# Finding the shear strain between [1-100] and [0001] at which SiO2 (P3_221) reaches a target minimum direct gap

At which shear strain between [1-100] and [0001] does the minimum direct gap of SiO2 (P3_221) reach 8.011 eV, within 0.008 eV? This question is answered by calculations with HSE06 in the unnamed code. Runs are available at 0, +2.25, +4.5 and +6.75 % and at no other settings.

Starting at +6.75 %, the value comes out as 7.853 eV. An extreme setting was tried first. Its result falls short of the target, which leaves settings on one side only. Next: +2.25 %, with 7.985 eV. The direction is correct, yet the step was too small. We proceed to 0 % and obtain 8.012 eV. Since this is within the tolerance, the search is complete.